**Searching crystals of space group Amm2 for a wanted mean nearest-neighbour distance**

The task is to find, among 12 crystals of space group Amm2, a crystal with a mean nearest-neighbour distance of 2.933 Å give or take 0.040 Å. We work through the candidates one by one, using PET-MAD-S 1.6 in UPET. Here is the mean atomic mass of each candidate, known before the search begins.

```
candidate   mean atomic mass (u)
HfTaSi                     129.2
TaMoSi2Ge2                  79.7
Ti3Al4Mo3                   53.9
CsPbIBr2                   125.4
RbNbO3                      45.3
ScZr5VTe2                   89.7
Ga4As3P                     66.8
Y4Mg2Ge3Sb                  74.4
TaWMoN3                     83.8
Cu2BrCl                     60.6
MgHg3S4                     94.3
SrTaNb2O6                   55.0
```

For crystals of space group Amm2, earlier results point to a simple trend: the mean atomic mass and the mean nearest-neighbour distance tend to rise together, so a higher mean atomic mass mostly means a larger mean nearest-neighbour distance. That trend guides our choice.

1. We begin with SrTaNb2O6, which gives 2.043 Å.
2. The result is below the target. We therefore move to a higher mean atomic mass and try CsPbIBr2 (125.4 u), which gives 3.245 Å.
3. Too high. The next candidate should have a lower mean atomic mass, so we pick MgHg3S4, with 94.3 u, and get 2.514 Å.

After three runs, we have to stop here. The results and the search rule point to a mean atomic mass somewhere from 94.3 u to 125.4 u, and no candidate we have not yet tried lies in that window. The nearest we came was CsPbIBr2's value of 3.245 Å.